Which of 10 crystals of three elements has a band gap of 0.8 eV, within 0.2 eV? We calculate the band gap with GLLB-SC in GPAW 26.7.0, one candidate at a time. Before these calculations, all structures were relaxed with r2SCAN.

For every candidate, the mean atomic mass is known in advance and listed below.

| candidate | mean atomic mass (u) |
|---|---|
| Sr2ICl3 (P-6m2) | 68 |
| Ge3SnTe4 (Cm) | 106 |
| MgZnTe2 (P3m1) | 86 |
| Al2GaN3 (P-3m1) | 28 |
| Pb3TeSe2 (Immm) | 151 |
| SnPbO3 (P4mm) | 75 |
| W3MoO12 (I4mm) | 52 |
| AlB2N3 (Imm2) | 15 |
| MgCd2S3 (Cmc2_1) | 58 |
| NaBF4 (Cmcm) | 18 |

We can use what earlier results tell us about crystals of three elements. In these, the ones with a higher mean atomic mass mostly have a smaller band gap, and this steers the search.

The first candidate is SnPbO3, and its band gap comes out at 3.0 eV.

Too high. The next candidate should have a higher mean atomic mass, so we pick Ge3SnTe4, with 106 u, and get 0.8 eV.

This is the crystal that meets the target, found after two runs.